Which biaxial strain in the (100) plane brings the strain normal to the plane of GeSiC2 (P-4m2) to −0.565 %, within 0.060 %? Calculations with PET-OMat-S+D3(BJ), done in UPET, settle this. Runs are possible only at -2, -1, +1 and +2 %.

At +1 %, the first run gives −0.286 %. Result so far: too high. From physics, a crystal that is stretched in a plane usually gets thinner across it. The search therefore continues with +2 %, which gives −0.531 %. This lies within the tolerance. The search is complete after two runs.